# Setting the band gap of ZnS (zinc blende) by strain along [110] under uniaxial stress

The band gap of ZnS (zinc blende) depends on the strain along [110] under uniaxial stress. Target: 2.083 eV, tolerance 0.007 eV. Each run is a PBEsol calculation in VASP. We can run at 0, +1, +2 and +3 % and at no other setting.

The first run is at +3 %. It gives 1.953 eV. Run one was made at an extreme setting and came out too low. That leaves settings on one side only. +2 % is next, with a result of 1.997 eV. By a straight line through the last two results, the target lies at about 0.0 %. Closest setting: 0 %. It gives 2.087 eV. This is within the tolerance. The search ends after three runs.